# Adjusting strain along [001] under uniaxial stress to set the band gap of GaBiO3 (C2/m)

Target: a band gap of 2.78 eV (tolerance 0.01 eV) for GaBiO3 (C2/m), adjusted through the strain along [001] under uniaxial stress. Method: HSE06@PBE, GPAW. The structures used in these calculations had previously been relaxed with PBE. The computed settings are restricted to -0.8, 0, +0.8 and +1.6 %.

Starting at 0 %, the calculation gives 2.62 eV. The result lies below the target. A second run at +1.6 %, needed to establish the direction, gives 2.78 eV. This meets the target within the tolerance, so the search terminates.